This entry determines the shear strain between [100] and [001] at which NbSi2 (I4/mmm) attains a Fermi velocity of 6.787 ×10⁵ m/s, within a tolerance of 0.020 ×10⁵ m/s. The calculations use PBEsol and were run in VASP. Calculations can be performed only at the following settings: 0, +2.25, +4.5 and +6.75 %.

A first calculation at +4.5 % yields 6.663 ×10⁵ m/s. As the result is too low and its dependence on the setting is not yet known, a second run is carried out at 0 %. The value obtained is 6.792 ×10⁵ m/s. The deviation from the target is within the tolerance, and the search ends here.